### Adjusting the static permittivity of SnO2 (Pbcn) by share of Sn replaced by Hf

The question addressed here is which share of Sn replaced by Hf gives SnO2 (Pbcn) a static permittivity of 22.81, with a tolerance of 0.40. The answer is obtained from PBEsol calculations in the unnamed plane-wave code. Calculations are available only at the following settings: 25, 50, 75 and 100 %.

A first calculation is carried out at 50 %. It gives 16.96. As the value is too low and its dependence on the setting is not yet known, the next run is made at 75 %, with the result 20.05. A straight line through the last two runs reaches the target at about 97 %. The nearest available setting is 100 %, which gives 22.99. This result is within the tolerance, and the search ends after three runs.